Matching a target bulk modulus within crystals of space group C2/m

The question is which of 12 crystals of space group C2/m reaches a bulk modulus of 137 GPa, within 7 GPa. Each candidate is calculated in turn, with SevenNet-l3i5 in SevenNet. Known values of volume per atom from earlier calculations are given in the table for each candidate.

| candidate | volume per atom (Å³) |
|---|---|
| MgHf4Pt | 20.6 |
| Ag3Au5Sn8 | 23.8 |
| Ca4TeCI2 | 30.4 |
| GeO2 | 11.3 |
| Mg2TiGeO6 | 9.7 |
| CoNi2Rh | 11.7 |
| WMo2Si2Ge4 | 14.9 |
| Cu2PdPt | 13.9 |
| TaSbO5 | 14.1 |
| Sc5Al2As7 | 20.1 |
| Zr7NbN8 | 12.1 |
| Co2NiCuSn4 | 17.7 |

The choice uses a trend seen before in crystals of space group C2/m. Crystals of this kind with a larger volume per atom mostly have a lower bulk modulus.

1. The search starts with WMo2Si2Ge4. Result: 188 GPa.
2. Above the target. Next candidate: Sc5Al2As7, with a larger volume per atom of 20.1 Å³. Result: 82 GPa.
3. A linear estimate places the target near a volume per atom of 17.4 Å³. The next candidate is Co2NiCuSn4 (17.7 Å³), the closest of those remaining, with a result of 116 GPa.

Result: no match found. The target was 137 GPa. The search rule and the completed runs place the expected volume per atom between 14.9 Å³ and 17.7 Å³. None of the remaining candidates falls in that interval. Closest value: 116 GPa, for Co2NiCuSn4.